Matching a set band gap among crystals that contain scandium

Using LDA in Elk, candidates from 13 crystals that contain scandium are calculated in turn to find a band gap of 0.28 eV, within 0.03 eV. The crystal structures had been relaxed with PBE before these calculations.

The table gives the mean atomic mass of each candidate, known in advance.

```
candidate     structure  mean atomic mass (u)
Y2ScInN4           Pmmm                    49
ScZrRu6C2        P4/mmm                    77
ScSb          rock salt                    83
ScGaN2             C2/m                    36
Sc2GaN3           P-3m1                    34
ScAlN2           P4/mmm                    25
ScAg          CsCl type                    76
ScPt          CsCl type                   120
Sc2HfPbO6        P4/mmm                    57
ScNiSb     half-Heusler                    75
ScPdSb     half-Heusler                    91
YSc4N5             Immm                    34
ScAs          rock salt                    60
```

Guide for the choice: in earlier results for crystals that contain scandium, mean atomic mass and band gap mostly move in opposite directions, a higher mean atomic mass with a smaller band gap.

1. The first candidate is Sc2HfPbO6. Its band gap comes out as 0.85 eV.
2. The value lies above the target. A higher mean atomic mass is called for, and ScSb, at 83 u, gives 0.00 eV.
3. Following a straight line through the last two results, a mean atomic mass of about 74 u should fit. ScNiSb, with 75 u, is the nearest remaining and gives 0.26 eV.

Close enough to 0.28 eV, so this crystal is the one looked for.